Aim: find which of 14 films with (110) faces reaches a minimum direct gap of 4.367 eV, give or take 0.200 eV. Method HSE06, program unnamed, one crystal at a time.

I collect the mean nearest-neighbour distance of each candidate from earlier calculations in the table below.

\begin{tabular}{lrrr}
\hline
candidate & crystal structure & film & mean nearest-neighbour distance (Å) \\
\hline
Ba4P2O(110) & Cmce & 9.7 Å & 2.78 \\
GaAlSb2(110) & I-42d & 13.0 Å & 2.65 \\
Pb7Se2S5(110) & C2/m & 8.2 Å & 2.73 \\
Mg2SbN3(110) & Cmc2\_1 & 5.1 Å & 1.96 \\
CdSiP2(110) & I-42d & 18.0 Å & 2.31 \\
CdSn4Se5(110) & I4/m & 13.2 Å & 2.72 \\
Cd2SeS(110) & I-42d & 8.4 Å & 2.52 \\
LaNbO4(110) & C2/c & 14.6 Å & 1.94 \\
Cu2SiS3(110) & Cmc2\_1 & 5.4 Å & 2.14 \\
YTaO4(110) & C2/c & 4.7 Å & 1.93 \\
In2GeTe(110) & I-42d & 9.0 Å & 2.69 \\
ZnCN2(110) & I-42d & 12.4 Å & 1.40 \\
HfO2(110) & Pca2\_1 & 3.6 Å & 1.98 \\
Bi2SeO6(110) & Ccce & 5.3 Å & 1.85 \\
\hline
\end{tabular}

My choice follows earlier results for films with (110) faces, in which a larger mean nearest-neighbour distance mostly came with a smaller minimum direct gap.

I begin with ZnCN2(110) and get 4.826 eV. Too high. I switch to a larger mean nearest-neighbour distance, choosing Bi2SeO6(110) at 1.85 Å: 4.421 eV. This is the crystal I was looking for, and the search ends after two runs.